### Finding the biaxial strain in the (0001) plane that gives NaMgP (P6_3mc) a chosen mean nearest-neighbour distance

The aim here is a mean nearest-neighbour distance of 2.619 Å for NaMgP (P6_3mc), to within 0.001 Å, by adjusting the biaxial strain in the (0001) plane. Each trial is a calculation with LDA in VASP. It helps to keep in mind that the calculations cover just 0, +0.75, +1.5 and +2.25 %, and nothing beyond these settings.

The search opens at +1.5 %, with a result of 2.628 Å. It is known that stretching a crystal usually moves its atoms apart. Because the result obtained so far is too high, the next run uses 0 %, and it yields 2.610 Å. A straight line through the last two runs reaches the target at about +0.75 %. The nearest available setting is +0.75 %, which gives 2.619 Å. This result is within the tolerance, which brings the search to an end.